The question is at which share of Cs replaced by Rb the volume per atom of CsSnI3 (cubic perovskite) reaches 49.18 Å³, within 0.03 Å³. I answered it with PBE calculations in GPAW 26.7.0. The set of possible settings is fixed: 0, 33.3, 66.7 and 100 %.

The first run is at 33.3 % and gives 49.38 Å³. Too high, and one result says nothing about the direction. The next run, at 0 %, gives 49.57 Å³. Linearly, the last two runs point to about 68 %. The nearest setting is 66.7 %, and the calculation there gives 49.17 Å³. This is close enough to 49.18 Å³, and the search ends after three runs.